**Finding a crystal with a target formation energy among crystals that contain zirconium**

This section identifies a crystal among 8 crystals that contain zirconium whose formation energy equals −3.261 eV/atom within 0.100 eV/atom. Each candidate is calculated in turn with PBEsol in GPAW.

The table below gives the mean nearest-neighbour distance of every candidate from earlier calculations.

```
candidate    structure  mean nearest-neighbour distance (Å)
ZrHf2NbN4         Cmmm                                2.236
ZrCuPb2         P4/nmm                                2.862
ZrNi3         P6_3/mmc                                2.494
ZrC        zinc blende                                2.182
Zr3TiO8          Pm-3m                                2.138
Zr3Hf5N8            Cm                                2.247
ZrAlSiC         P4/mmm                                2.402
ZrHfO4            P2_1                                2.065
```

For crystals that contain zirconium, a larger mean nearest-neighbour distance mostly goes with a higher formation energy in earlier results. We use this trend to choose the next candidate.

We start with Zr3Hf5N8 and obtain a formation energy of −1.924 eV/atom.

A smaller mean nearest-neighbour distance should lower the result, so we calculate Zr3TiO8, with 2.138 Å, and find −3.317 eV/atom.

The crystal thus meets the target of −3.261 eV/atom, and no further candidate is needed.